Finding the pressure at which Co2NiRuSi8 (Cm) attains a target density

This section determines the pressure at which Co2NiRuSi8 (Cm) has a density of 5.51 g/cm³, to within 0.02 g/cm³, using PET-OMAD-S calculations in UPET. I could run the calculations only at the following settings: 0, 4, 8 and 12 GPa.

A first run at 12 GPa resulted in 5.61 g/cm³. The last result was too high, and because pressure raises the density, the following run used 4 GPa. It returned 5.40 g/cm³.

The last two runs, joined by a straight line, point to about 8.2 GPa. I therefore calculated at 8 GPa and obtained 5.51 g/cm³. This is within the tolerance, so the search ended there after three runs.